**Al2InAs2P (I-4m2): setting the lattice parameter a by adjusting the pressure**

To find the pressure at which Al2InAs2P (I-4m2) has a lattice parameter a of 4.063 Å (within 0.002 Å), I did a series of r2SCAN runs with the unnamed code. We can run at 0, 0.5, 1 and 2 GPa, but not at anything in between or beyond those.

Starting at 0.5 GPa, I obtained 4.053 Å. Because pressure usually shortens the lattice parameters, a value that is too low tells you which side of the range to search. I therefore went to 0 GPa and got 4.062 Å. That falls within the tolerance, so no further runs were needed.